For Cs2LiYCl6 (Fm-3m) we seek the biaxial strain in the (110) plane that brings its strain normal to the plane to 0.81 %, allowing a tolerance of 0.08 %. The calculations are run with MACE-MPA-0 in MACE. Runs are available at -1, -0.5, +0.5 and +1 % only, so the answer must be sought among these settings.

Starting at +0.5 %, the result is −0.39 %. It is known that a crystal that is stretched in a plane usually gets thinner across it. With the present result too low, that points us towards −1 %, and the calculation there gives 0.79 %. This meets the target of 0.81 % within the tolerance, and the search ends after two runs.